# Search over strain along [0001] under uniaxial stress for a target volume per atom in SrAg4SbAs (R3m)

Sought here is the strain along [0001] under uniaxial stress that gives SrAg4SbAs (R3m) a volume per atom of 21.12 Å³ within 0.02 Å³. The values come from PBEsol in VASP. Runs are possible only at -2.4, -1.6, -0.8 and 0 %.

Starting at 0 % yields 21.34 Å³.

The value so far is too high. Since stretching a crystal usually gives it more volume, the next run moves to -0.8 %, which gives 21.23 Å³.

From the last two results, a straight line suggests roughly -1.60 %. The nearest choice is -1.6 %, which gives 21.13 Å³.

The target of 21.12 Å³ is met within the tolerance, and the search is complete after three runs.

The table gives every run in order of execution.

```
strain (%)  volume per atom (Å³)
0                          21.34
-0.8                       21.23
-1.6                       21.13
```